The search varies the biaxial strain in the (001) plane until the minimum direct gap of BaTiO3 (I4/m) matches 4.79 eV within 0.02 eV, using GLLB-SC in GPAW 26.7.0. The calculations use crystal structures relaxed beforehand with another method, r2SCAN. Only the settings -2, -1, 0, +1 and +2 % are available for this search.

Starting at +2 %, the calculation gives 5.02 eV. The first result, from a setting at the end of the range, lies above the target. The remaining settings all lie on one side, and the search picks +1 % from them. This run returns 4.93 eV.

By a linear estimate from the last two runs, the target lies at about −0.6 %. At the nearest setting, −1 %, the result is 4.78 eV. This meets the target: −1 % gives 4.78 eV, after three runs.